The aim is to find the pressure at which Al3SbAsP (P3m1) has a minimum optical phonon frequency of 43.5 cm⁻¹, to within 0.6 cm⁻¹. The runs use PBE in VASP. Only a fixed set of settings can be run here: 0, 2, 4, 6 and 8 GPa.

We start at 0 GPa and get 55.4 cm⁻¹. Too high on the first run, at the edge of the range. Only one direction is left to search. With 2 GPa, the result is 52.6 cm⁻¹. The last two runs, joined by a straight line, point to about 8.5 GPa. So the next run is at 8 GPa, the nearest setting available, and it gives 43.3 cm⁻¹. This meets the target, and we stop.